Among 10 crystals that contain palladium, which one has a transverse speed of sound of 2.611 km/s, within 0.050 km/s? To answer this, we calculate the transverse speed of sound with PET-OMat-S in UPET 0.3.1, one candidate after another. Each candidate's volume per atom is available from earlier calculations. These values appear in the table that follows.

| candidate | structure | volume per atom (Å³) |
|---|---|---|
| Zr2Ni4PdIrSi8 | Pm | 14.3 |
| PdPt | P4/mmm | 15.4 |
| FeCoNi8PdPt | Pm | 11.7 |
| Fe2CoNi2Pd3 | Amm2 | 12.9 |
| Pd6SiGe2 | P-6 | 15.2 |
| NiPd5Te6 | P-3m1 | 21.4 |
| HfPdO3 | R-3 | 12.8 |
| Co2NiPd | P2_1/m | 12.1 |
| Ni3Pd3SiGe2 | Pm | 13.6 |
| PdIrSi | P-62m | 14.5 |

The choice is guided by a trend. For crystals that contain palladium, those with a larger volume per atom mostly show a lower transverse speed of sound. The first candidate is Zr2Ni4PdIrSi8. Its transverse speed of sound comes out as 2.838 km/s. The value is too high. A larger volume per atom is called for, so PdPt comes next (15.4 Å³). The result is 1.658 km/s. A straight line through the two latest results suggests a volume per atom of about 14.5 Å³. Since PdIrSi lies nearest, at 14.5 Å³, it is calculated next. The value is 1.981 km/s. This search closes without a result after three runs. Its guiding rule and the values found so far point to a volume per atom above 14.3 Å³ and below 14.5 Å³. No candidate left untried lies in that window. The best approach was 2.838 km/s, for Zr2Ni4PdIrSi8.